Target: a formation energy of -0.650 eV/atom, within 0.080 eV/atom, among 11 crystals that contain bismuth. Each candidate is calculated separately with PBEsol in VASP. Earlier calculations give the following values of the volume per atom for the candidates.

| candidate | volume per atom (Å³) |
|---|---|
| TiAlBi2O6 (R3) | 11.6 |
| Cd3Bi2 (Pn-3m) | 32.7 |
| AuBiAsCl (R3m) | 25.0 |
| TiBiO3 (R3m) | 12.3 |
| CsKAgBiBr6 (F-43m) | 34.7 |
| LaBiO3 (P-3m1) | 15.6 |
| Ge2BiSbTeSe4 (Cm) | 26.7 |
| SnPbBi2Cl2O4 (Amm2) | 18.6 |
| Bi4SeS (Pc) | 28.2 |
| CeAuBiSb (Pmm2) | 24.8 |
| ScGe2BiO6 (Amm2) | 14.4 |

Earlier results for crystals that contain bismuth show that those with a larger volume per atom mostly have a higher formation energy. This guides the choice of candidates. First, AuBiAsCl is calculated, giving -0.113 eV/atom. Too high. Moving to a smaller volume per atom, SnPbBi2Cl2O4 (18.6 Å³) is calculated next and gives -1.342 eV/atom. A straight line through the last two results puts the target at a volume per atom of about 22.2 Å³. Of the remaining candidates, CeAuBiSb comes nearest (24.8 Å³). It gives -0.630 eV/atom. This crystal satisfies the tolerance for the target value -0.650 eV/atom, which ends the search after three runs.